We search 15 crystals that contain lead for a maximum zone-centre phonon frequency without LO shift of 897.22 cm⁻¹. The tolerance is 30.00 cm⁻¹. Candidates are calculated one after the other with PET-OMat-S in UPET. The table lists the volume per atom of each candidate, taken from earlier calculations.

```
candidate             volume per atom (Å³)
ZnPbS2 (P3m1)                         27.1
GePb (zinc blende)                    33.5
Si7Ge2Pb (R3m)                        22.8
LaTiPb4 (P6/mmm)                      29.0
ZnPbTe2 (R-3m)                        29.3
HfPbH6 (R-3m)                          9.0
Mg2PbN2 (P-3m1)                       14.9
Ge2SnPb (P-4m2)                       31.8
Si4PbC5 (Cm)                          11.8
Ge2SnPb (Cm)                          31.7
ZnPb2Te2Se (I4mm)                     30.1
Al2Pb (antifluorite)                  27.6
TiPbN2 (R-3m)                         13.3
Zn3Pb5SeS7 (P3m1)                     29.2
Si2Ge3Pb2C (Fmm2)                     23.5
```

The choice follows a trend from earlier results for crystals that contain lead: where the volume per atom is larger, the maximum zone-centre phonon frequency without LO shift is mostly lower.

For Si7Ge2Pb, the first candidate, the maximum zone-centre phonon frequency without LO shift is 456.77 cm⁻¹. Since this is too low, a crystal with a smaller volume per atom is taken next: Si4PbC5, with a volume per atom of 11.8 Å³, which gives 886.46 cm⁻¹. The tolerance is met. The search is complete after two runs.